Among 9 crystals of space group P-6m2, one with a density of 3.834 g/cm³ within 0.300 g/cm³ is sought. Candidates are calculated one after the other with MACE-MPA-0 using MACE.

Values of the mean atomic mass, available beforehand for every candidate, are collected in the table below.

| candidate | mean atomic mass (u) |
|---|---|
| MgZnO2 | 30 |
| HfTa2NbN4 | 86 |
| GaInBi2S6 | 79 |
| Ag3BrCl2 | 79 |
| Co2Ni2SiGe | 56 |
| BaPbP | 125 |
| CaMg4Hf | 53 |
| Pd4GeSn | 103 |
| Na6CO | 21 |

For crystals of space group P-6m2, previous results suggest that the mean atomic mass and the density tend to rise together: those with a higher mean atomic mass mostly have a higher density. This serves as a guide in the present search.

The calculation for Pd4GeSn, taken first, gives 10.399 g/cm³. The result is above the target, which points to a crystal with a lower mean atomic mass. For MgZnO2, with a mean atomic mass of 30 u, the value obtained is 4.377 g/cm³. The straight line defined by the last two results reaches the target at a mean atomic mass of approximately 23 u. The next calculation is therefore made for Na6CO, whose mean atomic mass of 21 u is closest, and gives 1.826 g/cm³. The guiding rule, applied to the results gathered so far, confines the mean atomic mass of the wanted crystal to the range from 21 u to 30 u. No candidate that remains untried lies in that range, and the search accordingly concludes after three runs. Of the crystals examined, MgZnO2 came closest, with 4.377 g/cm³.